Searching crystals that contain titanium for a wanted mean nearest-neighbour distance

This search covers 9 crystals that contain titanium. The goal is a mean nearest-neighbour distance of 2.58 Å, within 0.03 Å. Candidates are calculated one at a time with SCAN in VASP 6.6.1. We already have the mean atomic mass of each candidate. The table shows these values.

| candidate | structure | mean atomic mass (u) |
|---|---|---|
| TiAl4 | I4/mmm | 31 |
| TiNbSi2 | Pmmm | 49 |
| Ti2MnOs | Heusler | 85 |
| Ti3Hg | Cu3Au type | 86 |
| Sr2ZrTiO6 | P4mm | 41 |
| TiSiC2 | P3m1 | 25 |
| TiO2 | I4_1/amd | 27 |
| TiW4 | R-3m | 157 |
| TiAlCoAg | P4mm | 60 |

Earlier data on crystals that contain titanium help here. In these, the mean nearest-neighbour distance is mostly larger where the mean atomic mass is higher. This tells us which candidate to try.

1. The first calculation is for TiW4. It gives 2.69 Å.
2. This is too high. So we pick a crystal with a lower mean atomic mass: Ti3Hg, with 86 u. It gives 2.89 Å.
3. With Ti3Hg, the result moved in the wrong direction. The rule of thumb failed here. Other factors besides the mean atomic mass must matter. The search goes on. We are above the target. Next is TiNbSi2, with a lower mean atomic mass of 49 u. Its result is 2.59 Å.

This is the crystal we were looking for. The search stops here.